The target was a mean nearest-neighbour distance of 2.2323 Å for ScN (rock salt), within 0.0010 Å, reached by varying the biaxial strain in the (001) plane. The calculations used PBEsol in the unnamed code. Runs were possible only at 0, +0.75, +1.5 and +2.25 %.

The search started at +2.25 %, which gave 2.2092 Å. An initial value below the target, obtained at the limit of the range, left settings on only one side to try. Next was +0.75 %: 2.2248 Å.

A linear estimate from the last two runs put the target near +0.03 %. The run at 0 %, the closest setting available, gave 2.2330 Å. This was close enough to 2.2323 Å to end the search. In total it took three runs.

For reference, each run is listed below in order of execution.

| strain (%) | mean nearest-neighbour distance (Å) |
|---|---|
| 2.25 | 2.2092 |
| 0.75 | 2.2248 |
| 0 | 2.2330 |